**A screen of crystals of space group P3m1 for a target maximum zone-centre phonon frequency without LO shift**

The search covers 13 crystals of space group P3m1. Its aim is a maximum zone-centre phonon frequency without LO shift of 227.13 cm⁻¹, within 20.00 cm⁻¹. Each step is one calculation with LDA in VASP 6.6.1.

Each candidate has a bulk modulus from earlier calculations. These values are collected in the table.

| candidate | bulk modulus (GPa) |
|---|---|
| Al3Ga3As5P | 77.51 |
| Cd6TeSe3S2 | 57.74 |
| Si7PbC8 | 205.79 |
| B6Sb5P | 117.14 |
| Ga3AsP2 | 84.59 |
| GaAlSb2 | 55.67 |
| ScAlInN3 | 226.69 |
| BeCdSeS | 70.54 |
| Ga2InAs2N | 79.08 |
| Al3AsP2 | 84.52 |
| GaInSb2 | 49.89 |
| In3AsP2 | 67.27 |
| Al2PN | 121.71 |

For crystals of space group P3m1, the bulk modulus and the maximum zone-centre phonon frequency without LO shift tend to rise together. A higher bulk modulus usually means a higher maximum zone-centre phonon frequency without LO shift. The search uses this pattern.

The calculation for Si7PbC8 comes first. Its maximum zone-centre phonon frequency without LO shift is 949.11 cm⁻¹. The value is too high. The search moves to a lower bulk modulus. For GaInSb2, with 49.89 GPa, the result is 213.92 cm⁻¹. The crystal matches the target within the tolerance. No further candidates are needed.